Using CP2K 2026.2 and optB88-vdW, we sought the biaxial strain in the (0001) plane at which the strain normal to the plane of TaWS4 (P-6m2) comes to 0.370 %, with a tolerance of 0.040 %. The calculations are limited to -1, -0.5, +0.5 and +1 %.

First result: 0.185 %, at −0.5 %.

With the value too low and given that a crystal that is stretched in a plane usually gets thinner across it, the search continues at −1 %: 0.367 %.

The target, 0.370 %, is met within tolerance, and the search ends.